Calculations with SevenNet-l3i5 in SevenNet are used to determine the strain along [11-20] under uniaxial stress at which the transverse strain of WP (WC type) equals 0.29 %, within 0.06 %. Calculations are available only at the following settings: -2, -1, +1 and +2 %.

At +2 %, the first run yields −0.60 %. It is known that a crystal that is stretched in one direction usually shrinks across it. As the value was too low, the search moved to +1 %, and the result was −0.30 %. From a straight line through the two latest runs, the target lies at about −1.0 %. The nearest setting available is −1 %. It gives 0.30 %. This is within the tolerance, and the search was stopped after three runs.